# The mean nearest-neighbour distance of Mg2ZnCdSeS3 (Cm) as a function of biaxial strain in the (001) plane

At what biaxial strain in the (001) plane is the mean nearest-neighbour distance of Mg2ZnCdSeS3 (Cm) equal to 2.405 Å, within 0.001 Å? We settle this with r2SCAN calculations in GPAW. In this set of calculations, runs are possible at -2.4, -1.2, 0, +1.2 and +2.4 % and nowhere in between.

A first run at 0 % comes out at 2.417 Å.

We are too high at the moment. Recall that stretching a crystal usually moves its atoms apart. Following that, we try −1.2 % next, which gives 2.411 Å.

A linear estimate from the last two points puts the target near −2.4 %, so we run at −2.4 %, the closest setting, and get 2.405 Å.

This is within the tolerance, and no further runs are needed.